Finding the strain along [111] under uniaxial stress that gives Li3Bi (Fm-3m) a chosen volume per atom

For Li3Bi (Fm-3m), the task is to locate the strain along [111] under uniaxial stress that gives a volume per atom of 18.69 Å³, with a tolerance of 0.02 Å³. The runs are done with r2SCAN in GPAW. We cannot choose the setting freely, because runs are possible only at -2.25, -1.5, -0.75 and 0 %.

The first run, at 0 %, gives 18.98 Å³. Our current result is too high. We know from physics that stretching a crystal usually gives it more volume. This points to -0.75 % as the next setting, and the calculation gives 18.84 Å³. A straight line through the last two runs reaches the target at about -1.55 %. The nearest setting available is -1.5 %, which gives 18.70 Å³. The result therefore meets the target of 18.69 Å³ within the tolerance, and we end the search.

The following table summarises the runs made, keeping the order in which they were done.

```
strain (%)  volume per atom (Å³)
0                          18.98
-0.75                      18.84
-1.5                       18.70
```